At which share of P replaced by As does the formation energy of La2Be3P4 (P-6m2) come to −0.6900 eV/atom, within 0.0050 eV/atom? We answer this with PBE calculations in GPAW 26.7.0. Calculations are available only at 0, 25, 50, 75 and 100 %.

We begin at 50 %, which gives −0.6375 eV/atom. A single run leaves the direction open, and the value is above the target. We therefore calculate at 0 % as well and obtain −0.6910 eV/atom. With this, the search for −0.6900 eV/atom is complete after two runs. An interpolation between the runs puts the setting for exactly −0.6900 eV/atom at about 0.9 %.